## Solution: choosing the biaxial strain in the (001) plane that gives SiO2 (rutile) its wanted band gap

Question: which biaxial strain in the (001) plane gives SiO2 (rutile) a band gap of 6.441 eV, within 0.020 eV? It is answered by runs with LAK in VASP. Runs can be done only at 0, +0.8, +1.6 and +2.4 %.

The first run, at +0.8 %, gives 6.566 eV. One run cannot tell which way lowers the value, so the next is at 0 %. It gives 6.696 eV. The straight line through the last two points meets the target near +1.57 %. Next, then, is +1.6 %, with 6.445 eV. Since this lies within the tolerance of the target value, no further runs are needed.